At which pressure does the mean nearest-neighbour distance of CaLaTi2O6 (Fm-3m) reach 2.114 Å, give or take 0.001 Å? Calculations with PBE in GPAW can answer that. Only 0, 1.5, 3, 4.5 and 6 GPa are available as settings for the runs.

To begin with, a run at 0 GPa gives 2.125 Å. Physics gives a clear hint here, since pressure usually brings the atoms closer together. As the value so far is too high, the next step is 3 GPa, which yields 2.114 Å. That is within the tolerance, so the search ends here after two runs.